Here is the search for an effective electron mass of 0.11 mₑ, within 0.01 mₑ, among 15 crystals that contain phosphorus. Each candidate was calculated in turn with PBE+D3(BJ) in CP2K 2026.2. Before these calculations, I relaxed the structures with PBEsol.

For each candidate, the minimum direct gap is known from previous calculations:

| candidate | structure | minimum direct gap (eV) |
|---|---|---|
| Li5PO | F-43m | 0.6 |
| Ga5As3P2 | R3m | 0.9 |
| AlGaInP3 | Cm | 1.7 |
| Al3AsP2 | P3m1 | 2.4 |
| AlGaAsP | Pmc2_1 | 1.3 |
| Mg6AsP3 | R-3m | 0.8 |
| AlIn5As2P4 | Cm | 0.5 |
| AlGa4AsP4 | Imm2 | 1.5 |
| Ga5As4P | R3m | 0.6 |
| In7AsP6 | R3m | 0.3 |
| AlGaInP3 | P3m1 | 1.2 |
| AlGa2As2P | I-4m2 | 1.3 |
| Al4InP5 | R3m | 2.0 |
| Al4Ga2As5P | P3m1 | 1.1 |
| Al4InAs3P2 | R3m | 1.2 |

Among crystals that contain phosphorus, a larger minimum direct gap has mostly gone with a larger effective electron mass in earlier results. That steered which candidate I picked next.

The first candidate was AlIn5As2P4, and its effective electron mass came out as 0.05 mₑ.

That is too low, so the next candidate needed a larger minimum direct gap: Mg6AsP3, with 0.8 eV. It gave 0.12 mₑ.

This one fits, and the search ended after two runs.